Which of 14 crystals that contain tellurium has a minimum direct gap of 1.6 eV, within 0.1 eV? Calculations with LDA in PySCF, one candidate at a time, can find out. Structural relaxation was done beforehand, with PBEsol.

For every candidate, the mean atomic mass is known in advance, as follows.

```
candidate,structure,mean atomic mass (u)
Pb6Te2Se3S,Pm,147
La2TeS2,P-3m1,94
VCu3Te4,P-43m,94
Li2Te,antifluorite,47
Pb3TeSeS,I4mm,143
BaCuTeF,P4/nmm,87
TaCu3Te4,P-43m,110
Cs2TeCl6,Fm-3m,67
Ag2HgSiTe3S,Cm,107
TeO3,R-3c,44
Ge2SnTe2Se,Cm,100
ZnCdTe2,P3m1,108
Rb2Te,antifluorite,100
Sn2Pb8Te5Se5,Cm,146
```

Earlier results for crystals that contain tellurium show that those with a higher mean atomic mass mostly have a smaller minimum direct gap, which helps guide the choice. A calculation for Rb2Te opens the search and yields 2.0 eV. Since the value is above the target, TaCu3Te4 follows, its mean atomic mass of 110 u being higher. It returns 1.6 eV. The search stops at TaCu3Te4, whose value of 1.6 eV meets the target.